## Target formation energy within crystals of three elements

Among 13 crystals of three elements, one with a formation energy of -1.46 eV/atom is sought. The tolerance is 0.03 eV/atom. Calculations run one by one with GPAW 26.7.0 and PBEsol.

The mean nearest-neighbour distance of every candidate is known from earlier calculations. It is listed below.

| candidate | structure | mean nearest-neighbour distance (Å) |
|---|---|---|
| Ni3PtSi4 | Pm | 2.30 |
| Ta3Nb2C5 | C2/m | 2.21 |
| Ti6ZnNi | Pm-3 | 2.49 |
| HfP2S6 | Fdd2 | 2.09 |
| TiTa2N3 | P-6 | 2.06 |
| Hf5CoSn3 | P6_3/mcm | 2.75 |
| TaSiGe | Fdd2 | 2.58 |
| Al2NiCu | P-6m2 | 2.48 |
| Al3GaSb4 | P-43m | 2.66 |
| SnAsO3 | Fm-3m | 2.07 |
| VIrSi2 | Pmc2_1 | 2.35 |
| TlBiS2 | P-6m2 | 2.81 |
| In2CuTe4 | I-4 | 2.62 |

This search draws on earlier results for crystals of three elements. In those, the formation energy was mostly higher when the mean nearest-neighbour distance was larger. The next candidate is chosen accordingly. The search starts with VIrSi2. The result is -0.41 eV/atom. The target is lower. Hence TiTa2N3 is tried, whose mean nearest-neighbour distance is smaller at 2.06 Å. Its value is -1.45 eV/atom. This crystal meets the target of -1.46 eV/atom. The search ends here.